We have 10 crystals that contain calcium. We want one with a band gap of 7.264 eV, give or take 0.200 eV. Each candidate is calculated separately with r2SCAN0 in VASP 6.6.1. One point on the geometry. The structures come from an earlier relaxation with HSE06.

Each candidate comes with a known mean atomic mass. The table shows these values.

| candidate | mean atomic mass (u) |
|---|---|
| Ca4H3F5 (P-43m) | 22 |
| Ca7MgC16 (Fmmm) | 21 |
| Ca4H7F (P-43m) | 16 |
| Ca5Mg3C16 (Fmmm) | 19 |
| BaCaSnO4 (Cmc2_1) | 51 |
| CaH2 (fluorite) | 14 |
| CaF2 (fluorite) | 26 |
| CaC2 (P4_2/mnm) | 21 |
| CaHF (half-Heusler) | 20 |
| Ca3Mg5C16 (Fmmm) | 18 |

For crystals that contain calcium, a higher mean atomic mass mostly goes with a larger band gap. That is what earlier results show. So it guides which candidate we pick.

1. We start with CaH2. The result is 2.030 eV.
2. We fell short. So we pick CaF2, which has a higher mean atomic mass of 26 u. The result is 10.451 eV.
3. That is too high. So we want a crystal whose mean atomic mass is lower. We take Ca4H7F, with a mean atomic mass of 16 u. It gives 3.088 eV.
4. Draw a straight line through the last two results. It puts the target at a mean atomic mass of about 22 u. Of the crystals left, Ca4H3F5 comes nearest, at 22 u. It gives 7.376 eV.

This meets 7.264 eV within the tolerance. So the search has found its crystal.